**Finding the biaxial strain in its plane that sets the band gap of BiSbTe3 (single layer)**

Which biaxial strain in its plane brings the band gap of BiSbTe3 (single layer) to 0.74 eV within 0.03 eV? Runs with PBE+D3 in CP2K answer this. We can only run the calculations at 0, +1.5, +3 and +6 %.

A first calculation at +6 % returns 0.20 eV. After a first run at the end of the range that came out too low, only one direction is left. +3 % gives 0.44 eV. A linear estimate from the last two runs points to about -0.7 %. We run the nearest setting, 0 %, and get 0.73 eV. This lies within the tolerance of the target. The search took three runs.